Calculations with r2SCAN in VASP 6.6.1 are used to find the pressure at which the mean nearest-neighbour distance of CuAu2Sn (Heusler) equals 2.8009 Å within 0.0020 Å. Only the settings 0, 2, 4 and 6 GPa are available for calculation, and no values in between can be run.

The search begins at 0 GPa, with a result of 2.8457 Å. It is known that pressure usually brings the atoms closer together. Because the current value is too high, the next run used 4 GPa and obtained 2.8136 Å. A linear estimate puts the target at roughly 5.6 GPa, so the next run is at 6 GPa, the closest setting. It gives 2.7996 Å. That result is within the tolerance, and the search stops after three runs.